## Control of density in CoAuAs2S2 (P2_1) by biaxial strain in the (010) plane

We determine the biaxial strain in the (010) plane at which the density of CoAuAs2S2 (P2_1) reaches 7.619 g/cm³ to within 0.030 g/cm³, using PET-OMat-S calculations in UPET. The search is restricted to the discrete settings -3, -1.5, 0, +1.5 and +3 %.

At −1.5 %, the first run returns 7.677 g/cm³. The result to date is too high. It is established that stretching a crystal usually lowers its density, so the search continues with +1.5 %, for which a value of 7.405 g/cm³ is obtained.

As the target is enclosed by the runs at −1.5 % and +1.5 %, we proceed to 0 %, between them, and obtain 7.543 g/cm³. The search terminates without success. The settings −1.5 % and 0 %, which are neighbours in the available range, bracket 7.619 g/cm³ without either meeting the tolerance. Of these, −1.5 % comes closest, with 7.677 g/cm³, and linear interpolation suggests approximately −0.9 %.